The objective is a volume per atom of 12.69 Å³ for V3Mn (Cmmm), to within 0.01 Å³, by adjusting the strain along [001] under uniaxial stress. Each run is a PBE calculation in CP2K 2026.2. Calculations are available only at the following settings: -1.2, 0, +1.2 and +2.4 %.

An initial run is made at +2.4 % and gives 12.82 Å³. With the result too high, the next setting is chosen on the side indicated by physics: stretching a crystal usually gives it more volume. The run at 0 % returns 12.73 Å³.

A linear estimate from the last two runs places the target near -1.1 %. The run is therefore made at -1.2 %, the closest available setting, and gives 12.69 Å³. This meets the tolerance, and the search is complete after three runs.